We look for a crystal among 11 films with (001) faces with an ionisation energy of 4.104 eV. A deviation of up to 0.100 eV is accepted. Each candidate is calculated separately with VASP at the PBEsol level.

The table below shows the band gap for each candidate. These values come from earlier calculations.

| candidate | crystal structure | film | band gap (eV) |
|---|---|---|---|
| ScAlN2(001) | I4_1/amd | 8.3 Å | 1.2 |
| Bi2O3(001) | P-42_1c | 8.3 Å | 1.8 |
| LiMgN(001) | Pnma | 7.5 Å | 0.2 |
| NaLiV2O6(001) | C2/c | 5.4 Å | 3.2 |
| Ca3In2As4(001) | Pnnm | 8.7 Å | 0.4 |
| Li9BiSb2(001) | Immm | 6.9 Å | 0.4 |
| Sr3Pb2S5(001) | – | 15 Å, Pb at the surface | 1.2 |
| YWN3(001) | C2/c | 8.7 Å | 1.6 |
| Si(001) | diamond | 5.4 Å, H-capped | 1.9 |
| RbBr(001) | rock salt | 17.0 Å | 4.2 |
| Ba2ZnO3(001) | C2/c | 12.4 Å | 2.4 |

In earlier results for films with (001) faces, candidates whose band gap is larger mostly have an ionisation energy that is higher. We rely on this when choosing.

Candidate 1 is Sr3Pb2S5(001). It gives 4.660 eV. Since the value is too high, we look for a smaller band gap. Ca3In2As4(001) has 0.4 eV. It gives 4.080 eV. This is the crystal the search was after. It took two runs to find it.